### Among tin-doped crystals that contain silicon: a crystal with a target change in volume per atom

For 13 tin-doped crystals that contain silicon, a change in volume per atom of 2.93 % is sought, within 0.30 %. One candidate at a time is calculated, using PBE in VASP.

Earlier calculations give the following values of distance to the site's neighbours for the candidates.

| candidate | crystal structure | defect | mean distance to neighbours (Å) |
|---|---|---|---|
| CoSi | P2_13 | Sn-doped, cell of 32 atoms | 2.65 |
| MgSiO3 | R32 | Sn-doped, cell of 40 atoms | 2.06 |
| Ta2Si | I4/mcm | Sn-doped, cell of 24 atoms | 3.07 |
| Si3N4 | P6_3/m | Sn-doped, cell of 28 atoms | 1.99 |
| Al2Ga2SiO8 | C2/m | Sn-doped, cell of 26 atoms | 2.04 |
| Si5Ge | C2/m | Sn-doped, cell of 24 atoms | 2.55 |
| SiO2 | P4_2/mnm | Sn-doped, cell of 48 atoms | 2.00 |
| Mg4SiGeO8 | P3m1 | Sn-doped, cell of 28 atoms | 2.43 |
| AlW2Si3 | P4mm | Sn-doped, cell of 24 atoms | 2.77 |
| Pt3SiGe | Cmcm | Sn-doped, cell of 30 atoms | 2.71 |
| FeSi | P2_13 | Sn-doped, cell of 32 atoms | 2.67 |
| Al2SiO5 | Pnnm | Sn-doped, cell of 32 atoms | 2.13 |
| CoNi3Si8 | Pm-3m | Sn-doped, cell of 24 atoms | 2.47 |

The choice is guided by earlier results for tin-doped crystals that contain silicon. In these, a larger distance to the site's neighbours mostly went with a smaller change in volume per atom.

A first calculation is made for Sn-doped SiO2. It gives 3.36 %. This is too high. So a crystal with a larger distance to the site's neighbours is taken next: Sn-doped MgSiO3, with 2.06 Å. It gives 3.73 %. The result for Sn-doped MgSiO3 moved away from the target. This goes against the rule of thumb. So the distance to the site's neighbours is not all that counts. The search is continued. To bring the value down, the next candidate is Sn-doped Al2SiO5, with a larger distance to the site's neighbours of 2.13 Å. Its result is 7.81 %. Against the rule of thumb, Sn-doped Al2SiO5 led away from the target. Clearly, the distance to the site's neighbours does not decide everything. Further candidates are tried. Since the result lies above the target, we turn to a crystal with a larger distance to the site's neighbours, namely Sn-doped Ta2Si (3.07 Å), which yields 0.97 %. From a straight line through the last two results, about 2.80 Å is expected for the distance to the site's neighbours. Sn-doped AlW2Si3 is nearest among those left, with 2.77 Å. It gives 2.72 %. The crystal sought has therefore been found.